For InTe (I4/mcm), which share of In replaced by Ga gives a volume per atom of 27.3 Å³? A result within 0.2 Å³ counts. We find out with PBEsol in the unnamed plane-wave code. Only a fixed set of settings can be run: 0, 25, 50, 75 and 100 %.

Our first setting is 50 %. It gives 28.5 Å³.
This is above the target. One point alone shows no direction, so we add a run at 75 %. It gives 27.4 Å³.
Good, that is within the tolerance. No more runs are needed.